## Matching a wanted minimum direct gap among crystals that contain germanium

Which of 14 crystals that contain germanium has a minimum direct gap of 6.499 eV, within 0.200 eV? I calculated the minimum direct gap with B3LYP in VASP, one candidate at a time. Before these calculations, I had relaxed the crystal structures with PBEsol. Each candidate's mean atomic mass was available before the search:

```
candidate,structure,mean atomic mass (u)
GeO2,P4_2/mnm,34.88
TiGeO4,P-4m2,30.75
Si5Ge3,P-43m,44.79
Hf2SiGeO8,I-4m2,48.81
Si4Ge5Sn,I-4m2,59.42
GeSnTe2,R-3m,111.63
Si3GeO8,C2,23.74
Si2GeO6,C222,24.98
Y2MoGeS8,I-4m2,50.24
GePbTeSe,R3m,121.60
SiGeAs2O,Cc,53.31
GePbSeS,R3m,97.72
GeSnO4,Cmmm,42.56
Si4GeSnO12,C2,27.54
```

Earlier results offer a useful hint for crystals that contain germanium. Those with a higher mean atomic mass mostly have a smaller minimum direct gap, so I chose with that in mind.

The first candidate is TiGeO4, and its minimum direct gap comes out as 4.032 eV.

Falling short of the target, I turned to a crystal with a lower mean atomic mass, Si2GeO6 at 24.98 u. It gives 6.592 eV.

With this, the search is over: this crystal is the one I was after.